Search over pressure for the lattice parameter c of Ti2TaPdSi4 (Pmmm)

Looking for the pressure that gives Ti2TaPdSi4 (Pmmm) a lattice parameter c of 6.991 Å (within 0.007 Å). Using PET-OMAD-S in UPET. We can compute at 0, 5, 10 and 20 GPa and at no other settings.

Initial setting 0 GPa. Got 7.036 Å. Value too high at this point. Pressure usually shortens the lattice parameters, so we try 5 GPa next. The run gives 6.995 Å. The result is within the tolerance. The search is finished after two runs.